Matching a set maximum zone-centre phonon frequency without LO shift within crystals of three elements

Question: which of 13 crystals of three elements has a maximum zone-centre phonon frequency without LO shift of 393 cm⁻¹, within 10 cm⁻¹? We calculate the maximum zone-centre phonon frequency without LO shift with PET-OMat-S+D3(BJ) in UPET, one candidate at a time. Known bulk moduli of the candidates, from earlier calculations:

```
candidate     structure  bulk modulus (GPa)
CdPbTe2             R3m                17.1
TaNb2P3              Cm               204.2
K2NiCl4          P4/mmm                15.9
TaNbP2             Imm2               207.8
Hf2Se3S              Cm                37.9
Zn3TeS2            P3m1                62.2
YInN2             P-4m2               115.3
Zn6TeS5              C2                69.7
Sr3Se2S           P-6m2                45.4
LiInC      half-Heusler                90.9
In3AsP2            Pmm2                60.7
MgGeN2             P3m1               133.4
Al8Se5S3             Cm                29.1
```

Earlier results on crystals of three elements link the two properties. Where the bulk modulus is higher, the maximum zone-centre phonon frequency without LO shift is mostly higher as well, and this guides which candidate to try.

Starting with Hf2Se3S, we get a maximum zone-centre phonon frequency without LO shift of 292 cm⁻¹.

The result is below the target, so we move to a higher bulk modulus. Zn6TeS5 has 69.7 GPa and gives 328 cm⁻¹.

Linear estimate from the last two results: a bulk modulus of about 127.1 GPa. The closest remaining candidate is MgGeN2 (133.4 GPa). Result: 804 cm⁻¹.

On a straight line through the last two points, the target needs a bulk modulus of roughly 78.4 GPa. Nearest among those left: LiInC, at 90.9 GPa. It gives 392 cm⁻¹.

That settles it. This crystal is the one looked for.